### Search over strain along [11-20] under uniaxial stress for a target transverse strain in Ge2As2Te5 (P-3m1)

At what strain along [11-20] under uniaxial stress does the transverse strain of Ge2As2Te5 (P-3m1) come to 0.466 %, within 0.050 %? To answer this, we carried out rev-vdW-DF2 calculations with VASP. Only the settings -1.5, -0.75, +0.75 and +1.5 % are accessible in these calculations.

The search begins at -0.75 %, with a result of 0.230 %. Our value is too low. We know that a crystal that is stretched in one direction usually shrinks across it, so the next setting to try is -1.5 %, and it yields 0.461 %. This is within the tolerance, so the search is complete.